The share of Se replaced by Te at which Zn2CdSe3 (P3m1) reaches a chosen mean nearest-neighbour distance

The mean nearest-neighbour distance of Zn2CdSe3 (P3m1) depends on the share of Se replaced by Te, and the task is to find the setting at which it equals 2.48 Å within 0.01 Å. All calculations use PET-OMat-S+D3(BJ) in UPET. For this question, the available settings are 0, 33.3, 66.7 and 100 %. Runs at any setting in between cannot be made.

The search begins at 33.3 %, where the result is 2.53 Å. With the value above the target and only one run available, it is not clear in which direction to proceed, so the setting is tried at 100 % as well. This gives 2.66 Å. By a linear estimate from the two most recent runs, the target lies at about 8 %. The calculation at the nearest available setting, 0 %, gives 2.48 Å. This is within the tolerance, and the search ends here after three runs.